# Finding the biaxial strain in its plane that gives GaSBr (single layer) a chosen minimum optical phonon frequency

Which biaxial strain in its plane gives GaSBr (single layer) a minimum optical phonon frequency of 50.2 cm⁻¹ within 1.0 cm⁻¹? Runs with PET-MAD-S 1.6 in UPET answer this. Only the settings -0.5, 0, +0.5 and +1 % are available for runs.

Run 1 at 0 %: 47.0 cm⁻¹.
Too low, direction unknown from one run. Second run at +0.5 % gives 43.2 cm⁻¹.
By a straight line through the last two runs, the target lies at about -0.42 %. Run at -0.5 %, the nearest available: 50.1 cm⁻¹.
The search is complete after three runs, as this result lies within tolerance.